Sr2MnS4 (I4/mmm): vary biaxial strain in the (001) plane until the density of states near the Fermi level is 0.467 states/eV per atom (tolerance 0.004 states/eV per atom). Calculated with PBEsol using VASP 6.6.1. Runs are available only at 0, +1.2, +2.4 and +3.6 %.

Run 1, at 0 %: 0.429 states/eV per atom.

Result of the first run is below the target. That run already sat at the limit of the range, so the search can only move one way. +1.2 % gives 0.470 states/eV per atom. That meets the tolerance. No further runs needed.